Which of 10 crystals of space group P-3m1 has a basal-plane lattice thermal conductivity at 300 K of 1.26 W/(m K), within 0.30 W/(m K)? The basal-plane lattice thermal conductivity at 300 K is calculated with PBEsol in VASP 6.6.1, one candidate at a time.

Each candidate's transverse speed of sound is available from earlier work, summarised here:

\begin{tabular}{lr}
\hline
candidate & transverse speed of sound (km/s) \\
\hline
CdPb2Te2S & 1.6 \\
Ca3Sb2 & 2.1 \\
Ca2MgS3 & 4.0 \\
Ca2MgSe3 & 3.0 \\
Lu2InN3 & 3.2 \\
Pb3SeS2 & 2.0 \\
SrZn2N2 & 3.7 \\
Mg3Sb2 & 2.2 \\
Ca2MgTe3 & 2.4 \\
Y2O3 & 3.0 \\
\hline
\end{tabular}

In earlier results for crystals of space group P-3m1, a higher basal-plane lattice thermal conductivity at 300 K mostly came with a higher transverse speed of sound, so the transverse speed of sound serves as a guide.

We start with Ca2MgSe3. Its basal-plane lattice thermal conductivity at 300 K comes out at 6.07 W/(m K). The result is above the target. Moving to a lower transverse speed of sound, we try Ca3Sb2 (2.1 km/s), which gives 2.25 W/(m K). A straight line through the last two results puts the target at a transverse speed of sound of about 1.9 km/s. Of the crystals left, Pb3SeS2 comes nearest, at 2.0 km/s, and gives 1.46 W/(m K). This crystal fits the target, and the search ends here.